Among 11 crystals that contain fluorine, one with a band gap of 14.03 eV, within 0.30 eV, was sought. The band gap was calculated for one candidate at a time with ABINIT at the G0W0@LDA level. The calculations were based on structures relaxed in advance with PBEsol. The mean atomic mass, already known for each candidate, is listed in the following table.

| candidate | mean atomic mass (u) |
|---|---|
| ZrNF (half-Heusler) | 41.4 |
| CsHgF3 (cubic perovskite) | 78.1 |
| ScTlF4 (P4/mmm) | 54.2 |
| KF (rock salt) | 29.0 |
| HfNF (half-Heusler) | 70.5 |
| LiF (rock salt) | 13.0 |
| RbZnF3 (cubic perovskite) | 41.6 |
| ScF3 (ReO3 type) | 25.5 |
| NaF (rock salt) | 21.0 |
| CsF (CsCl type) | 76.0 |
| CaF2 (fluorite) | 26.0 |

In earlier results for crystals that contain fluorine, candidates with a higher mean atomic mass mostly showed a smaller band gap. The search is directed accordingly.

For NaF, calculated first, the result was 11.10 eV.

The value falls short of the target. Accordingly, LiF, whose mean atomic mass is lower at 13.0 u, was calculated next and yielded 13.99 eV.

This crystal is therefore the one that was sought, and the search is ended.